Among 12 crystals that contain oxygen, one with a refractive index of 1.507, within 0.030, is to be found. Candidates are calculated one by one with PBE in VASP. For each candidate, the band gap is available from earlier calculations, as listed here.

| candidate | band gap (eV) |
|---|---|
| Sc3GaO6 (R-3) | 4.1 |
| LiClO4 (Cmcm) | 5.7 |
| In2SiGeO7 (Cm) | 2.2 |
| KLaZr2O6 (P4/mmm) | 3.0 |
| BaSrHf2O6 (Cmmm) | 3.6 |
| Zr2HfTiO8 (Cmmm) | 2.5 |
| SrCu2O2 (I4_1/amd) | 1.8 |
| HfSi2O6 (C2) | 5.0 |
| Na2ZrMoO6 (R3) | 2.1 |
| ZrO2 (P4_2/mnm) | 3.6 |
| Na2LaLuO4 (I-4m2) | 3.5 |
| LiNb2HO6 (R3) | 3.1 |

For crystals that contain oxygen, earlier results suggest that the refractive index tends to be lower when the band gap is larger. We let this guide the search. Our first choice is Sc3GaO6, which gives 2.124. Too high. We therefore choose LiClO4, whose band gap is larger (5.7 eV), and find 1.511. With 1.511, LiClO4 is close enough to 1.507. The search took two runs.